### Biaxial strain in the (010) plane as a handle on the strain normal to the plane of BN (Fmm2)

In this exercise, the biaxial strain in the (010) plane is varied until the strain normal to the plane of BN (Fmm2) lies within 0.020 % of 0.117 %. The strain normal to the plane is calculated with r2SCAN+rVV10 in VASP. The settings that can be run are -2.4, -1.2, +1.2 and +2.4 %, and nothing in between.

The first run, at +2.4 %, gives 0.204 %. Since the starting setting was an extreme one and its result came out too high, the search can only move in one direction. Trying +1.2 % gives 0.117 %. This result lies within the tolerance, and the search ends here.